This section determines the share of Sn replaced by Pb for which CsSnI3 (cubic perovskite) has a band gap of 1.367 eV, with a tolerance of 0.060 eV. The calculations were done with VASP at the HSEsol level. Geometry relaxation had been carried out with r2SCAN and was not repeated here. Settings other than 0, 33.3, 66.7 and 100 % cannot be run.

A first calculation at 0 % yields 0.635 eV.

Starting from an end setting gave a result that is too low. The search therefore proceeds in the one direction left open, to 66.7 %, where the result is 1.398 eV. The result is within the tolerance, so no further runs are needed. Total: two runs.